The task is to find the share of In replaced by Al at which GaIn3As3P (Pm) has a volume per atom of 27.366 Å³, within 0.200 Å³. Calculations with PET-OMat-S in UPET 0.3.1 provide the answer. Only the settings 0, 33.3, 50, 83.3 and 100 % are available for runs.

You start at 83.3 % and obtain 23.526 Å³.

That is too low, and one run does not show which way to go, so the second run uses 100 %. It gives 22.876 Å³.

Since the result moved away from the target, you go the other way to 50 %. The result is 24.957 Å³.

The last step went the right way but not far enough, so the next run goes further, to 33.3 %. It gives 25.710 Å³.

That step helps but falls short, so you go on to 0 %, which yields 27.308 Å³.

This lies within the tolerance, so the search stops.

The following table gathers the runs described above, in the order in which they ran.

```
share replaced (%),volume per atom (Å³)
83.3,23.526
100,22.876
50,24.957
33.3,25.710
0,27.308
```